**Dependence of the band gap of Te (P3_121) on share of Te replaced by Se**

Calculations with PBE in GPAW are used to locate the share of Te replaced by Se at which the band gap of Te (P3_121) equals 0.5 eV to within 0.1 eV. Runs are available only at 0, 22.2, 55.6, 88.9 and 100 %.

Run 1 at 0 %: 0.2 eV. The starting run, at the edge of the range, returned a value below the target. This leaves settings on a single side. The run with 22.2 % follows and yields 0.3 eV. A straight line through the last two runs reaches the target at about 67 %. The nearest available setting, 55.6 %, gives 0.6 eV. This is within the tolerance, and the search ends.